# Finding the thickness of a film with (010) faces that gives NiPtSi2 (Pmc2_1) a desired mean nearest-neighbour distance

The question here is at which thickness of a film with (010) faces the mean nearest-neighbour distance of NiPtSi2 (Pmc2_1) reaches 2.2913 Å, within 0.0009 Å. Calculations with LDA in the unnamed plane-wave code are used to answer it. Calculations are available only at the following settings: 5.7, 11.5, 17.2 and 22.9 Å.

At 5.7 Å, the first run gives 2.2774 Å. The opening run was placed at the edge of the range of settings. Its result fell short of the target, which leaves only the settings on one side to explore. Moving to 17.2 Å gives 2.2952 Å. Since the results at 5.7 Å and 17.2 Å bracket the target, the next run is at 11.5 Å, in between, and it yields 2.2914 Å. This is within the tolerance, so the search ends here after three runs.